### Target band gap for GaS (R-3m): search over biaxial strain in the (0001) plane

Calculations with PBE in FLEUR MaX-R8.1 are used to determine the biaxial strain in the (0001) plane at which the band gap of GaS (R-3m) equals 1.651 eV, within 0.010 eV. Structural relaxation preceded these calculations and was carried out with PBE+D3(BJ). Runs can be performed at -2.4, -1.2, 0, +1.2 and +2.4 %, and at no other setting.

At 0 %, the first run yields 1.415 eV.

Too low so far. The direction cannot be inferred from a single run, so the next run is at −1.2 %, with a result of 1.651 eV.

This lies within the tolerance of the target value, and the search ends here.